This workflow searches 10 crystals that contain phosphorus for one whose lattice thermal conductivity at 300 K equals 38.82 W/(m K) to within 0.80 W/(m K), calculating candidates one after another with PBEsol in VASP.

Each candidate's transverse speed of sound has been calculated before, and the table below summarizes these results.

```
candidate         transverse speed of sound (km/s)
SrMg2AsP (P3m1)                                3.4
Al2GaP3 (Imm2)                                 4.0
In4AsP3 (P-43m)                                2.5
B4Sb3P (P-43m)                                 4.1
Al2SbP (P3m1)                                  3.1
Al2InSbP2 (Imm2)                               2.9
Al3InP4 (P-4m2)                                3.7
Ga4SbAsP2 (Pmm2)                               3.0
Al2InP3 (P3m1)                                 3.5
Al4SbP3 (P-43m)                                3.7
```

Since, among crystals that contain phosphorus, the lattice thermal conductivity at 300 K has mostly been higher where the transverse speed of sound is higher, the workflow takes this into account when choosing the next candidate.

The search starts with Al2InSbP2, and the calculation gives 19.12 W/(m K). With the last result too low, Al2SbP is chosen next for its higher transverse speed of sound of 3.1 km/s. Its calculation gives 24.96 W/(m K). This is too low, so the next candidate should have a higher transverse speed of sound. The choice is SrMg2AsP, whose transverse speed of sound is 3.4 km/s, and it gives 6.03 W/(m K). Against the rule of thumb, the result for SrMg2AsP lies further from the target than before, so the transverse speed of sound does not account for everything. The search proceeds. Since the result lies below the target, a crystal with a higher transverse speed of sound is taken next: Al3InP4, at 3.7 km/s, which gives 27.89 W/(m K). From the last two points, a linear estimate suggests a transverse speed of sound of roughly 3.9 km/s. The candidate nearest to this is Al2GaP3, with 4.0 km/s, and its result is 38.85 W/(m K). The result matches the target of 38.82 W/(m K) within the tolerance, so the search stops with this crystal.